### Searching among strontium-doped crystals for a given maximum gap near the Fermi level

Among 10 strontium-doped crystals, the aim is to find one whose maximum gap near the Fermi level is 3.37 eV, within 0.20 eV. Each candidate is calculated in turn with HSE06 using the unnamed code.

Earlier calculations provide the distance to the site's neighbours for all candidates, shown in the table.

| candidate | crystal structure | defect | mean distance to neighbours (Å) |
|---|---|---|---|
| CaAl2O4 | P2_1/m | Sr-doped, cell of 28 atoms | 2.489 |
| BaAgSeF | P4/nmm | Sr-doped, cell of 32 atoms | 2.481 |
| CaHf2PbO6 | Imm2 | Sr-doped, cell of 40 atoms | 2.558 |
| YTaO4 | P2/c | Sr-doped, cell of 24 atoms | 2.536 |
| BaYAgTe3 | Cmcm | Sr-doped, cell of 36 atoms | 3.657 |
| YN | rock salt | Sr-doped, cell of 54 atoms | 2.568 |
| BaTiO3 | P4mm | Sr-doped, cell of 40 atoms | 2.801 |
| YP5 | P2_1/m | Sr-doped, cell of 36 atoms | 3.119 |
| Ba2SiTe4 | P2_1/m | Sr-doped, cell of 28 atoms | 3.503 |
| InP | zinc blende | Sr-doped, cell of 32 atoms | 2.872 |

The choice is guided by a trend seen in earlier results for strontium-doped crystals: those with a larger distance to the site's neighbours mostly show a smaller maximum gap near the Fermi level.

The search starts with Sr-doped YTaO4, whose maximum gap near the Fermi level comes out as 5.11 eV. Since the value is too high, the search turns to a larger distance to the site's neighbours, choosing Sr-doped InP (2.872 Å). It gives 1.31 eV. On a straight line through the two latest results, the target corresponds to a distance to the site's neighbours near 2.690 Å. Next is Sr-doped BaTiO3, the closest of those left at 2.801 Å. It gives 3.38 eV. That matches the target of 3.37 eV, and the search stops with this crystal.